**Computational search for a given transverse speed of sound in crystals that contain selenium**

The transverse speed of sound of 10 crystals that contain selenium is computed candidate by candidate at the PET-OMat-S level in UPET 0.3.1 until a value of 2.690 km/s within 0.050 km/s is obtained. Earlier calculations provide the mean nearest-neighbour distance of every candidate, and these values are collected below.

```
candidate    structure  mean nearest-neighbour distance (Å)
Zn5SeS4            R3m                               2.3690
Cr2NiSe4        spinel                               2.3833
Mg2ZnCdSe4        P3m1                               2.5680
MgCuAgSiSe4        I-4                               2.4156
Al4SeS3             Pm                               2.3367
Lu3AsSe3           R3m                               2.7782
Pb10TeSeS8         P-1                               2.9916
Mg2Hg2TeSe3        R3m                               2.6553
Sc2AgAsSe2       I-4m2                               2.6157
Mg2Cd2TeSe3         C2                               2.6484
```

For crystals that contain selenium, it is known from earlier results that the transverse speed of sound is mostly lower where the mean nearest-neighbour distance is larger. This relation is applied when candidates are chosen.

Calculation of the first candidate, Sc2AgAsSe2, gives 1.217 km/s. A smaller mean nearest-neighbour distance is sought next because the value is too low, and Al4SeS3, with a mean nearest-neighbour distance of 2.3367 Å, gives 2.718 km/s. The target of 2.690 km/s is thus met by this crystal, and no further candidates were examined.